Calculations with SevenNet-0 in SevenNet are used to find at which pressure the density of YSc2Ga3N6 (P3m1) comes to 5.922 g/cm³, within 0.010 g/cm³. The choice of setting is limited to 0, 3, 6 and 9 GPa.

At 0 GPa, the first run gives 5.841 g/cm³. The value so far is too low. Since pressure raises the density, the next setting is 3 GPa. It gives 5.928 g/cm³. This lies within the tolerance. The search stops here, after two runs.